At which strain along [001] under uniaxial stress does CdSe (rock salt) reach a uniaxial stress of -0.72 GPa, within 0.10 GPa? We settle this with AM05 calculations done in VASP. Only the settings -1.5, -0.75, +0.75 and +1.5 % are available for runs.

The first run, at +1.5 %, gives 1.19 GPa.

Our current value was too high. Physics helps here: more stretching needs more tensile stress. That fixes the side of the next setting, -0.75 %, and the run there gave -0.71 GPa. This result is inside the tolerance, so the search is complete.